Finding a crystal with a set effective electron mass among crystals that contain oxygen

Which of 12 crystals that contain oxygen had an effective electron mass of 0.294 mₑ, within 0.020 mₑ? We calculated one candidate after another with LDA in VASP. The structures had been relaxed beforehand with PBE. The table below lists the minimum direct gap of each candidate from earlier calculations.

| candidate | structure | minimum direct gap (eV) |
|---|---|---|
| ZrO2 | Pbcn | 4.160 |
| HfSi2SnO8 | I-4m2 | 2.520 |
| BaZr2PbO6 | Amm2 | 3.697 |
| SrCaZr2O6 | P4/mmm | 3.504 |
| Al3GaO6 | Cm | 3.602 |
| Sr2ZrPbO6 | P4mm | 1.044 |
| SiO2 | I4/mmm | 5.242 |
| Ca2TiPbO6 | P4/mmm | 1.344 |
| BaCaZr2O6 | Amm2 | 3.605 |
| BaCdSeO | Cmcm | 0.858 |
| ScInSi2O7 | C2 | 3.332 |
| In2SiO5 | Pnma | 2.044 |

In earlier results for crystals that contain oxygen, the effective electron mass was mostly larger when the minimum direct gap was larger. The candidates were chosen with this in mind.

We started with HfSi2SnO8, which gave 0.408 mₑ.

The result was above the target, so In2SiO5 came next, at a smaller minimum direct gap of 2.044 eV. It gave 0.297 mₑ.

It met the target of 0.294 mₑ, so no further crystals were examined.